The question here is at which biaxial strain in the (0001) plane the mean nearest-neighbour distance of Ta2W3C2N3 (P3m1) reaches 2.201 Å, within 0.001 Å. Calculations with PBE in CP2K 2026.2 answer it. Since the calculations can only be done at -0.5, 0, +0.5 and +1 %, the question really comes down to which of these settings gets closest.

At 0 %, the starting point, the result is 2.197 Å. The current result is too low, and stretching a crystal usually moves its atoms apart. Putting those two together, the next setting to try was +1 %. It gave 2.207 Å. A straight line through the last two runs reaches the target at about +0.40 %. The nearest setting available is +0.5 %, which gives 2.202 Å. Since this is within the tolerance, the search is finished, with three runs in total.